At which strain along [100] under uniaxial stress does the volume per atom of PdPtSi2 (Pmn2_1) reach 14.740 Å³, within 0.006 Å³? We answer this with PBEsol calculations in Quantum ESPRESSO. We can run calculations only at -1.2, 0, +1.2 and +2.4 %.

A first run at 0 % returns 14.700 Å³. Because stretching a crystal usually gives it more volume, a result that is too low points to +2.4 % as the next setting. That run gives 14.781 Å³. A linear estimate from the last two runs puts the target near +1.2 %. We run at +1.2 %, the closest available setting, and obtain 14.738 Å³. The target of 14.740 Å³ is met within the tolerance, so no further run is needed.